The mean nearest-neighbour distance of Na3SbO3 (I-43m) should come to 2.1297 Å, within 0.0030 Å. The pressure that achieves this is sought with MACE-MPA-0 in MACE. At 0, 3, 6 and 9 GPa a run is possible, and at no other setting.

Starting at 3 GPa yields 2.1500 Å. The value so far is too high. Since pressure usually brings the atoms closer together, the next setting is 9 GPa. It gives 2.1125 Å. By a linear estimate, the target lies near 6.2 GPa. The next run uses the nearest setting, 6 GPa, and returns 2.1290 Å. Close enough to 2.1297 Å. The search stops after three runs.